Finding the strain along [001] under uniaxial stress that gives In7Pd3 (Im-3m) a chosen mean nearest-neighbour distance

We look for the strain along [001] under uniaxial stress at which the mean nearest-neighbour distance of In7Pd3 (Im-3m) reaches 2.7939 Å, within 0.0003 Å, using r2SCAN in VASP. The available settings are -1.2, 0, +1.2 and +2.4 %, and runs are limited to these.

At 0 %, the first result is 2.7931 Å. It is known that stretching a crystal usually moves its atoms apart. As the current value is too low, the search moves to +1.2 % and obtains 2.7939 Å. That is close enough to the target of 2.7939 Å, and the search stops here.